# A worked example: the volume per atom of BaZrO3 (cubic perovskite) as a function of the pressure

In this example, the question is at which pressure the volume per atom of BaZrO3 (cubic perovskite) reaches 14.660 Å³, within 0.050 Å³. To answer it, we run calculations with PET-OMat-S in UPET. Before you choose, check which settings are available. The calculations exist only for 0, 3, 6 and 12 GPa.

The first calculation, at 3 GPa, gives 14.899 Å³. So far the value is too high. Since pressure lowers the volume per atom, the next setting should lie on the side this points to, so we try 12 GPa. It gives 14.176 Å³.

Using a straight line through the two latest results, the estimate is about 6.0 GPa. The closest setting we can use is 6 GPa, and it yields 14.636 Å³. That is within the tolerance of the target, so the search is finished.